Finding a suitable mean nearest-neighbour distance among crystals that contain oxygen

This example searches 11 crystals that contain oxygen for a mean nearest-neighbour distance of 2.0062 Å, within 0.0200 Å. Using UPET with PET-OMAD-S, we calculate the candidates one by one.

For each candidate we already know the mean atomic mass, as the following table shows.

| candidate | mean atomic mass (u) |
|---|---|
| Rb2NaTi2AgO6 (C2) | 41.13 |
| Ti3NbO8 (P2/m) | 30.37 |
| Rb2TaNbO6 (P4/mmm) | 54.08 |
| KLaHf2O6 (Amm2) | 63.10 |
| Sr6TiO8 (Fm-3m) | 46.77 |
| Li2HfMoO6 (R3) | 38.43 |
| SiO2 (P6_3/mmc) | 20.03 |
| Ga3In5O12 (P1) | 48.76 |
| KYPdO3 (Imm2) | 47.07 |
| SnSiO4 (C2) | 35.13 |
| GaAuO2 (R-3m) | 74.67 |

In earlier results for crystals that contain oxygen, the mean atomic mass and the mean nearest-neighbour distance have mostly risen together, so that a higher mean atomic mass usually means a larger mean nearest-neighbour distance. We follow this pattern when choosing the next candidate. Our first choice is SiO2, and its mean nearest-neighbour distance turns out to be 1.6100 Å. Below the target: a higher mean atomic mass is needed, and Ga3In5O12, at 48.76 u, gives 2.0160 Å. That is close enough to 2.0062 Å, and the search ends with this crystal.